# Candidate selection for a required density among crystals of space group P6/mmm

We require a crystal, from 10 crystals of space group P6/mmm, whose density is 9.473 g/cm³ (tolerance 0.300 g/cm³). Each candidate is calculated in turn with UPET 0.3.1 at the PET-OMat-S level. For guidance, the mean atomic mass of each candidate, already known, is tabulated below.

```
candidate,mean atomic mass (u)
YAg3Si2,78.11
YCo5,63.93
FeSb,88.80
LiPt3B,120.60
KAs4IO6,46.81
CrB2,24.54
WO3,57.96
AgPt3B,140.78
YAl3Ag2,64.27
LaCu2,88.67
```

The selection draws on earlier results for crystals of space group P6/mmm, in which a higher mean atomic mass has mostly been accompanied by a higher density.

Starting with YAg3Si2, the density comes out at 6.816 g/cm³.

This is below the target, so a crystal with a higher mean atomic mass was chosen next: FeSb, whose mean atomic mass is 88.80 u. It gives 8.122 g/cm³.

The value falls short of the target. We therefore moved to LiPt3B, whose mean atomic mass is higher at 120.60 u, and obtained 13.725 g/cm³.

Search closed after three runs. On the results to date and the rule used to guide the search, the required crystal should have a mean atomic mass between 88.80 u and 120.60 u. None of the candidates not yet tried falls within that range. The nearest result was that of FeSb, at 8.122 g/cm³.